The density of AlCo (CsCl type) should come to 6.502 g/cm³, within 0.020 g/cm³. The question is which pressure achieves this, and PBEsol calculations in the unnamed code settle it. The calculations could be run only at 0, 5, 10 and 15 GPa.

At 0 GPa, the first calculation yields 6.343 g/cm³.

A known effect guides the next step: pressure raises the density. The value so far is too low. So the search moves to 5 GPa. That run gives 6.501 g/cm³.

It lies within the tolerance of the target. No further run is needed.